Dependence of the density of Sr2TiPbO6 (I4/m) on share of Sr replaced by Ca

For Sr2TiPbO6 (I4/m), we seek the share of Sr replaced by Ca at which the density comes to 5.8 g/cm³ within 0.1 g/cm³, using PBEsol calculations in VASP 6.6.1. Calculations are available only at 0, 25, 50, 75 and 100 %, so the answer must be chosen from these settings.

At 25 %, the starting point, the result is 6.4 g/cm³. The result lies above the target, but one run cannot tell which way the setting should move. A run at 0 % gives 6.6 g/cm³. The last step went the wrong way, so the next run is on the other side, at 50 %. It gives 6.2 g/cm³.

A further step in the same direction, to 75 %, gives 6.0 g/cm³, the last one having fallen short of the target. The last two points, joined by a straight line, meet the target at roughly 100 %. The closest available setting is 100 %, with a result of 5.7 g/cm³. This meets the target of 5.8 g/cm³ within the tolerance, and no further runs are needed.